At which strain along [010] under uniaxial stress does the mean nearest-neighbour distance of SnS (Cmcm) come to 2.600 Å, within 0.001 Å? Calculations with rev-vdW-DF2 in VASP 6.6.1 answer this. At present, the runs are limited to -1.6, -0.8, 0, +0.8 and +1.6 %.

The first run, at 0 %, gives 2.604 Å. The value so far is too high. Since stretching a crystal usually moves its atoms apart, the next run uses -1.6 %, which gives 2.596 Å.

A linear estimate from the previous two runs gives about -0.80 %. Next comes -0.8 %, the nearest available setting, with 2.600 Å. Since this lies within the tolerance of the target, no further runs are needed.